Out of 10 crystals of space group Imm2, which one comes to a density of 10.45 g/cm³, within 0.20 g/cm³? We check the candidates one after another with PBEsol in Quantum ESPRESSO. What we already know is the mean atomic mass of each crystal:

```
candidate    mean atomic mass (u)
Ga2In3As2N3                  67.6
ZrSi2GeO8                    29.0
CaZrMn2Co2                   59.8
Be8S7O                       19.5
AlGaCu2O4                    36.0
BaHfAl2O6                    46.6
CsTlP2S6                     59.2
Al2In3As5                    77.3
HfNbMoN3                     68.2
TiGeO4                       30.7
```

Previous results give us a rule of thumb for crystals of space group Imm2. When their mean atomic mass is higher, their density is mostly higher too, and this guides the choice. The first candidate is Be8S7O, with a density of 2.37 g/cm³. The value lies below the target. A crystal with a higher mean atomic mass should help, so HfNbMoN3 (68.2 u) is next, giving 10.58 g/cm³. That settles it: this crystal is the one we were after.